### Search among crystals that contain tantalum for a given density

I am looking for a crystal among 12 crystals that contain tantalum whose density is 4.73 g/cm³, give or take 0.40 g/cm³. Each candidate is calculated separately with WC in SIESTA. I start from the mean atomic mass, which is available for all candidates:

| candidate | structure | mean atomic mass (u) |
|---|---|---|
| Ta2Cd2O7 | Fd-3m | 64 |
| TaAl | R-3m | 104 |
| Ta5WC6 | Cmmm | 97 |
| ZrTaPb2O6 | P4/mmm | 78 |
| Ta2Cu2P3Cl3 | Amm2 | 69 |
| Rb3TaO8 | I-42m | 47 |
| HfTa3C4 | Pmmm | 96 |
| TaNb3P4 | C2 | 73 |
| Li2TaNbO6 | R-3 | 38 |
| TaReB | Fmmm | 126 |
| TiTaSi4 | P2_1/m | 57 |
| Ta5NbC6 | Cmmm | 89 |

Among crystals that contain tantalum, a higher mean atomic mass has mostly gone with a higher density in earlier results, so I chose the next candidate on that basis.

The first calculation, for Ta5NbC6, gives a density of 13.44 g/cm³. Above the target, so next comes Rb3TaO8, whose mean atomic mass is lower at 47 u. It gives 4.81 g/cm³. That matches the target of 4.73 g/cm³, and the search ends after two runs.